### Finding the biaxial strain in the (0001) plane that gives SnS2 (CdI2 type) a chosen minimum optical phonon frequency

The question is which biaxial strain in the (0001) plane brings the minimum optical phonon frequency of SnS2 (CdI2 type) to 196.05 cm⁻¹, within 0.40 cm⁻¹. Runs with PBE+D3(BJ) in Quantum ESPRESSO are used to find it. Only the settings -1, -0.5, 0, +0.5 and +1 % are accessible in the calculations.

The search begins at 0 %, which gives 200.57 cm⁻¹. Since the value is too high and one run gives no direction, the next run is at -0.5 %. It yields 202.97 cm⁻¹. A linear estimate puts the target at roughly +0.94 %. The nearest setting, +1 %, gives 196.31 cm⁻¹. With this result, the target of 196.05 cm⁻¹ is met within the tolerance. The search is complete.